### Searching among crystals that contain aluminium for a given band gap

The goal is a band gap of 0.8 eV, to within 0.2 eV, among 12 crystals that contain aluminium. Candidates are calculated one after another with HSE06@PBE in GPAW. Geometries come from an earlier relaxation with r2SCAN. The mean atomic mass of each candidate is already known:

| candidate | mean atomic mass (u) |
|---|---|
| AlIn2Sb3 (C222_1) | 103.65 |
| AlInSe3 (Cm) | 75.74 |
| AlGa3SbAs3 (Amm2) | 72.83 |
| AlSbO4 (P3_121) | 35.46 |
| LuAlO3 (P6_3/mmc) | 49.99 |
| Al3Ga5N8 (P3m1) | 33.85 |
| AlGaI6O18 (P3) | 44.08 |
| LaAlPbO4 (I4mm) | 62.44 |
| Al8As5P3 (Amm2) | 42.71 |
| Al2Ga3InP6 (Cm) | 46.98 |
| Al3Ga2InAs6 (Pm) | 65.40 |
| Al2In2BP5 (Cm) | 44.93 |

Earlier results for crystals that contain aluminium show that those with a higher mean atomic mass mostly have a smaller band gap. This guides the choice of candidates. The first candidate is Al8As5P3, with a band gap of 2.0 eV. Too high, so next comes a crystal with a higher mean atomic mass: LuAlO3, at 49.99 u. It gives 5.5 eV. The result for LuAlO3 moved away from the target, against the rule of thumb, so the mean atomic mass is not all that matters. Since that is too high, AlIn2Sb3, with a higher mean atomic mass of 103.65 u, is next. Result: 0.8 eV. It meets the target 0.8 eV, and the search ends with this crystal.